On the strain along [111] under uniaxial stress required for a given uniaxial stress of CdTe (zinc blende)

Calculations with PBEsol, performed in VASP, are used to determine the strain along [111] under uniaxial stress at which CdTe (zinc blende) attains a uniaxial stress of 0.260 GPa, to within 0.050 GPa. The set of settings at which calculations were possible is limited to -1, -0.5, +0.5 and +1 %.

At -0.5 %, the initial run yields -0.251 GPa. The search has so far produced a value that is too low. As more stretching needs more tensile stress, the next run is made at +0.5 %, which returns 0.258 GPa. This lies within the tolerance around the target of 0.260 GPa, and the search ends after two runs.